# Finding the biaxial strain in the (111) plane that gives HfPtSi (half-Heusler) a chosen Poisson's ratio

The question here is at which biaxial strain in the (111) plane the Poisson's ratio of HfPtSi (half-Heusler) reaches 0.315, within 0.001. I answered it with PBEsol calculations in Quantum ESPRESSO. We were limited to runs at -1.5, -0.75, 0, +0.75 and +1.5 %.

I started at +0.75 %. This gives 0.319. This value is too high. One run does not show which way to go. So a second run is made at −0.75 %. It gives 0.326.

A linear estimate from the last two runs puts the target near +1.61 %. The closest setting I can use is +1.5 %. The result there is 0.316. This value is close enough to 0.315. No further runs are needed.